Question: at which strain along [0001] under uniaxial stress does the uniaxial stress of In7As2P5 (R3m) reach −1.184 GPa, within 0.200 GPa? Calculations with MACE-MPA-0 in MACE are used to answer it. Runs are available only at -2.4, -1.2, +1.2 and +2.4 %.

The first run, at +1.2 %, gives 1.088 GPa.

At this stage the value is too high. Given that more stretching needs more tensile stress, −1.2 % is the setting to try. It returns −1.118 GPa. This lies within tolerance of the target of −1.184 GPa, and the search ends after two runs.